The aim was to find the pressure for which BaSrTi2O6 (P4/mmm) has a lattice parameter a of 5.570 Å, to a tolerance of 0.006 Å. Calculations were carried out with rev-vdW-DF2 in VASP. Runs are available at 0, 1.5, 3 and 6 GPa and at no other settings.

An initial calculation at 0 GPa returned 5.611 Å. The value obtained so far was too high. Since pressure usually shortens the lattice parameters, the next run used 3 GPa, which gave 5.580 Å. The last step moved in the right direction but not far enough, so the next calculation was made further on, at 6 GPa. It gave 5.552 Å. Although the target of 5.570 Å is bracketed by the results for 3 GPa and 6 GPa, two neighbouring settings, neither lies within the tolerance, so the search stops without a match. The closest result is 5.580 Å, obtained with 3 GPa. Interpolating linearly, the target would be reached at roughly 4.1 GPa.